The question is at which biaxial strain in the (001) plane the effective hole mass of Al2GeSe (I-42d) reaches 0.499 mₑ, within 0.005 mₑ. Calculations with MS1 in VASP 6.6.1 answer it. No settings other than -2.4, -1.6, -0.8 and 0 % were accessible to the calculations.

The initial run at 0 % yields 0.570 mₑ.

The value from the first run, made at an extreme setting, exceeds the target. With the search thus confined to one side, -0.8 % follows and gives 0.538 mₑ.

By a linear estimate from the last two runs, the target lies at about -1.78 %. The nearest setting, -1.6 %, yields 0.510 mₑ.

Since the last step fell short in the right direction, the next run goes on to -2.4 % and gives 0.485 mₑ.

Neither -2.4 % nor -1.6 %, adjacent among the available settings, gives a result within the tolerance, although the target of 0.499 mₑ lies between them. The better of the two is -1.6 %, with 0.510 mₑ. A straight line through both results meets the target at roughly -1.95 %.